The task was to find the pressure that brought the volume per atom of Ga3In4Sb4As3 (Cm) to 27.4 Å³, within 0.1 Å³. Each run was an r2SCAN calculation done in VASP 6.6.1. We could only run calculations at 0, 1.5, 3 and 4.5 GPa, so we limited the search to these settings.

Our first run was at 0 GPa. It gave 29.5 Å³. At this point the value was too high. We knew that pressure lowers the volume per atom, so we chose 3 GPa as the next setting, on the side that this pointed to. It gave 28.0 Å³. A linear estimate from the last two runs put the target near 4.2 GPa. We used 4.5 GPa, the closest setting we could take, and obtained 27.4 Å³. That was close enough, and the search ended here.